Calculations with PBEsol in GPAW 26.7.0 are run on 11 crystals of space group C2 in turn. The aim is a band gap of 3.89 eV. The tolerance is 0.08 eV.

The table below gives the known mean nearest-neighbour distance of each candidate. The values are taken from earlier calculations.

| candidate | mean nearest-neighbour distance (Å) |
|---|---|
| ZnCd2S3 | 2.3911 |
| Si5Ge6Sn | 2.4191 |
| GeC3O8 | 1.4068 |
| KInP2S7 | 2.2059 |
| Si2GePbO8 | 1.6891 |
| Ga3In4As7 | 2.5229 |
| Ti2CuW3 | 2.6251 |
| Al2In4Sb3As3 | 2.5789 |
| Si6GeSn4C | 2.3246 |
| Al3InCd2Se8 | 2.4536 |
| Ga3InCd2S8 | 2.3282 |

Earlier results cover crystals of space group C2. They show that a larger mean nearest-neighbour distance mostly comes with a smaller band gap. The workflow uses this to pick candidates.

The first calculation is for Ga3InCd2S8. The band gap is 1.04 eV.

Since the value is too low, the next crystal needs a smaller mean nearest-neighbour distance. Si2GePbO8 has a mean nearest-neighbour distance of 1.6891 Å. Its calculated value is 2.01 eV.

The value is too low. GeC3O8 is calculated next, because its mean nearest-neighbour distance of 1.4068 Å is smaller. The result is 3.94 eV.

This crystal is the one that was looked for. The search ends here.